Among 11 crystals that contain barium, one with a formation energy within 0.09 eV/atom of -2.97 eV/atom is sought. Calculations are performed with r2SCAN in VASP 6.6.1 for a single candidate at a time. Values of the volume per atom from earlier calculations are listed below for all candidates.

```
candidate             volume per atom (Å³)
BaSrHfTiO6 (Pmm2)                   13.352
BaAl2B2O7 (R32)                     14.876
BaCu2O2 (I4_1/amd)                  16.490
Ba2LaSbO6 (C2/m)                    16.132
Ba4Ti5PbO15 (P4/mmm)                12.667
BaBe2P2 (I4/mmm)                    18.096
BaSr2Ti2SnO9 (P3m1)                 12.722
BaPdS2O (Cmcm)                      20.302
BaGa2Te4 (Cccm)                     36.051
BaHfTi2O6 (P4/mmm)                  11.847
BaHfAl2O6 (P4/mmm)                  10.376
```

Earlier results for crystals that contain barium show that those with a larger volume per atom mostly have a higher formation energy. This guides the choice of candidates. Starting with BaPdS2O, one obtains a formation energy of -1.21 eV/atom. As the result exceeds the target, the next candidate should have a smaller volume per atom. BaHfAl2O6, at 10.376 Å³, is chosen and yields -3.19 eV/atom. According to a linear estimate based on the last two results, the target corresponds to a volume per atom of about 11.479 Å³. BaHfTi2O6, at 11.847 Å³, is the closest candidate remaining and gives -3.01 eV/atom. This crystal therefore meets the target of -2.97 eV/atom, and the search concludes after three runs.